**Matching a required surface energy within films with (11-20) faces**

I want to find which of the 11 films with (11-20) faces reaches a surface energy of 1.37 J/m², within 0.03 J/m². To answer this I calculate one candidate at a time with MACE-MPA-0+D3(BJ) in MACE 0.3.16.

I collected the mean nearest-neighbour distance of the candidates from earlier calculations in the following table.

| candidate | crystal structure | film | mean nearest-neighbour distance (Å) |
|---|---|---|---|
| Al3As2P(11-20) | P3m1 | 4.0 Å | 2.36 |
| MgTiO3(11-20) | R3c | 7.6 Å | 1.89 |
| Al2CS(11-20) | P3m1 | 6.9 Å | 2.00 |
| Li2TaNbO6(11-20) | R-3 | 7.7 Å | 1.94 |
| MnCdSe2(11-20) | R3m | 8.6 Å | 2.53 |
| HfSiC2(11-20) | R3m | 8.3 Å | 1.93 |
| MgPbO3(11-20) | R3c | 5.4 Å | 2.07 |
| ZnSe(11-20) | R3m | 8.0 Å | 2.41 |
| AlGaInAs3(11-20) | P3m1 | 8.3 Å | 2.48 |
| MgCdSeS(11-20) | P3m1 | 6.3 Å | 2.46 |
| Al2SbAs(11-20) | P3m1 | 4.2 Å | 2.48 |

Earlier results for films with (11-20) faces show that those with a larger mean nearest-neighbour distance mostly have a lower surface energy. This relation guides the choice among the candidates.

The first calculation, for Al3As2P(11-20), gives a surface energy of 0.88 J/m².

That is too low, so the next candidate should have a smaller mean nearest-neighbour distance. I chose MgPbO3(11-20), whose mean nearest-neighbour distance is 2.07 Å. It gives 1.32 J/m².

A straight line through the last two results puts the target at a mean nearest-neighbour distance of about 2.04 Å. Of the remaining candidates, Al2CS(11-20) comes nearest (2.00 Å), and it gives 1.39 J/m².

This is the crystal I was looking for, so the search ends here.